# A prescribed band gap for ZrO2 (P4_2/nmc) and the strain along [001] under uniaxial stress required to reach it

The aim is to find the strain along [001] under uniaxial stress that brings the band gap of ZrO2 (P4_2/nmc) to 4.073 eV, within 0.006 eV. This is done by a sequence of calculations with PBEsol in Quantum ESPRESSO 7.5. The settings open to calculation are restricted to -1, 0, +1 and +2 %.

At -1 %, the first run yields 3.901 eV. A value that is too low was obtained in the first run, which used the end point of the range of settings. The remaining settings all lie on one side of it, and 0 % is taken next. It gives 4.005 eV. A straight line drawn through the last two points meets the target at about +0.7 %. The next run is carried out at the nearest available setting, +1 %, with the result 4.063 eV. The target has been approached but not reached, and the next run is accordingly made further on, at +2 %. The result is 4.091 eV. Although the results for the neighbouring settings +1 % and +2 % lie on either side of the target of 4.073 eV, both fall outside the tolerance. The best available result is therefore that for +1 %, namely 4.063 eV. If the result is assumed to vary linearly between +1 % and +2 %, the target corresponds to about +1.4 %.